The aim is to find, among 11 single layers, one whose effective hole mass is 0.756 mₑ within 0.020 mₑ. Candidates are done one at a time, with LDA in GPAW. The structures were relaxed with PBE+D3(BJ) before these calculations. The band gap of each candidate is known from earlier calculations. The table lists it.

| candidate | band gap (eV) |
|---|---|
| MgI2 | 3.8 |
| Bi3SbTe3Se3 | 0.8 |
| TiSn2S6 | 0.4 |
| Bi2TeSe2 | 1.1 |
| Sb4Se3S3 | 0.5 |
| WMo2Se2S4 | 1.7 |
| W2MoSe2S4 | 1.8 |
| Si3As2O9 | 5.3 |
| Sb6Te8S | 0.7 |
| ScBiSb2Te6 | 0.9 |
| Mg4H2O5 | 2.7 |

The candidates are single layers. In earlier results for such crystals, a larger band gap mostly went with a larger effective hole mass. This rule guides the search. The search starts with TiSn2S6. The result is 0.288 mₑ. Since this falls short of the target, the search moves to a larger band gap. Bi3SbTe3Se3 has 0.8 eV and gives 0.478 mₑ. Joining the last two results with a straight line gives a target band gap of about 1.4 eV. Next is Bi2TeSe2, the closest left at 1.1 eV. It gives 0.670 mₑ. That is too low. The next candidate has a larger band gap. It is W2MoSe2S4, at 1.8 eV, and it gives 0.516 mₑ. The result for W2MoSe2S4 moved away from the target, against the rule of thumb. So the band gap is not all that counts. The search goes on. Since the result is below the target, we look for a larger band gap. Mg4H2O5, at 2.7 eV, gives 0.747 mₑ. This crystal matches the target. The search ends after five runs.